At which strain along [0001] under uniaxial stress does the minimum direct gap of BaTiO3 (R3m) reach 2.94 eV, within 0.01 eV? Calculations with LDA in Elk answer this. Structure relaxation was done separately, with PBE. Calculations can be done for -1.5, -1, -0.5 and 0 % and for no other setting.

We start at 0 %. The result is 2.98 eV.

The first run at an extreme setting gave a value that was too high. This leaves settings on one side only. We therefore try -0.5 %. The result is 2.94 eV. This falls within the tolerance of the target value, 2.94 eV. The search ends after two runs.